## Tuning the mean nearest-neighbour distance of CdSe (wurtzite) by pressure

At what pressure does CdSe (wurtzite) have a mean nearest-neighbour distance of 2.58 Å, within 0.01 Å? Calculations with r2SCAN in VASP 6.6.1 answer this. Of all possible settings, only 0, 2, 4, 6 and 8 GPa are covered by calculations.

At 0 GPa, the starting point, the result is 2.66 Å. At this point the value is too high. From physics, pressure usually brings the atoms closer together, so 2 GPa comes next, with a result of 2.63 Å.

The last two runs, joined by a straight line, point to roughly 5.3 GPa. 6 GPa is the closest setting available and yields 2.58 Å. With that, the result lies within the tolerance, and the search stops after three runs.

For reference, the runs appear here in the order in which they were made.

| pressure (GPa) | mean nearest-neighbour distance (Å) |
|---|---|
| 0 | 2.66 |
| 2 | 2.63 |
| 6 | 2.58 |